Here we search for the pressure at which the density of ZnBeGe2N4 (I-4) equals 5.518 g/cm³ to within 0.007 g/cm³, using BEEF-vdW in VASP. The settings we can compute are limited to 0, 1.5, 3 and 4.5 GPa.

The starting point is 0 GPa, with a result of 5.385 g/cm³.

With the value too low at this point, the physics helps: pressure raises the density. Following that, the next setting is 3 GPa, which gave 5.476 g/cm³.

A straight line through the last two runs reaches the target at about 4.4 GPa. The nearest available setting is 4.5 GPa, which gives 5.520 g/cm³.

This is close enough to the target of 5.518 g/cm³, and the search ends after three runs.